Tuning the lattice parameter a of InCuSn (P4mm) by pressure

I now ask what pressure brings the lattice parameter a of InCuSn (P4mm) to 3.144 Å, allowing a tolerance of 0.005 Å. To find out, I carried out a series of PBEsol calculations in SIESTA 5.4.2. The available data are limited to the settings 0, 1, 2 and 4 GPa.

I started the search at 0 GPa, where the value comes out as 3.186 Å. It is known that pressure usually shortens the lattice parameters. With the current value too high, this points me towards 1 GPa, where the result is 3.173 Å. The straight line through the previous two results meets the target near 3.2 GPa. I chose 4 GPa as the closest setting and obtained 3.134 Å. Since the target is bracketed by the runs at 1 GPa and 4 GPa, the next run was at 2 GPa, between the two. The result is 3.159 Å. Between 2 GPa and 4 GPa, which are adjacent among the available settings, the result passes through 3.144 Å, but neither setting gives a value within the tolerance. I therefore report 4 GPa as the closest, with 3.134 Å. Linear interpolation places the target at about 3.2 GPa.